We search for the biaxial strain in the (0001) plane at which the mean nearest-neighbour distance of InAlSb2 (R3m) equals 2.717 Å within 0.001 Å, using MACE-MPA-0 in MACE 0.3.16. Runs can only be done at -0.75, 0, +0.75 and +1.5 %. Nothing in between is available.

The first run, at +1.5 %, gives 2.740 Å.
We know that stretching a crystal usually moves its atoms apart. With the value so far too high, the next setting to try is 0 %. It gives 2.725 Å.
A straight line through the last two runs reaches the target at about -0.80 %. The nearest available setting is -0.75 %, which gives 2.717 Å.
That is close enough to the target of 2.717 Å, so the search stops here after three runs.